Take 16 crystals of four elements. We're looking for a Debye temperature of 239.07 K, to within 10.00 K. We compute one candidate at a time, with PET-OMat-S in UPET 0.3.1. First, the mean nearest-neighbour distance of each candidate. These come from earlier calculations.

| candidate | mean nearest-neighbour distance (Å) |
|---|---|
| Li4Ga4SiGe3 (P-43m) | 2.5758 |
| LiZnFe2As2 (Pmma) | 2.4270 |
| Mg3SnPb2Se6 (C2/m) | 2.8577 |
| AlB3AsN3 (Cm) | 1.5915 |
| MgHg5Te3Se3 (P3m1) | 2.7489 |
| LiMn2NiSb2 (R3m) | 2.5670 |
| AlGaInAs3 (P3m1) | 2.5285 |
| Sr2ZnAsP (Cmc2_1) | 2.7448 |
| LiIn2AgS4 (I-4) | 2.4873 |
| MgMnTeSe (Cm) | 2.7987 |
| MgCdHgS3 (P3m1) | 2.5242 |
| CoCuAgSn (Pmmm) | 2.6771 |
| Fe8Co4NiPd3 (Pmm2) | 2.5213 |
| Zr2Hf2CN3 (C2/m) | 2.2792 |
| NiCuAgSn (Pmmm) | 2.6895 |
| GaInBN3 (Imm2) | 1.8501 |

For crystals of four elements, a larger mean nearest-neighbour distance mostly goes with a lower Debye temperature. That is what earlier results show. So it guides our choice.

We start with NiCuAgSn. Its Debye temperature comes out at 257.41 K.

The value is too high, so we move to a larger mean nearest-neighbour distance. We take Sr2ZnAsP (2.7448 Å) and get 275.12 K.

With Sr2ZnAsP we drifted away from the target. So there's more to it than the mean nearest-neighbour distance. Let's continue. Since the result lies above the target, I choose a candidate with a larger mean nearest-neighbour distance. It is Mg3SnPb2Se6 (2.8577 Å), and the result is 243.69 K.

That is close enough to 239.07 K. We are done after three runs.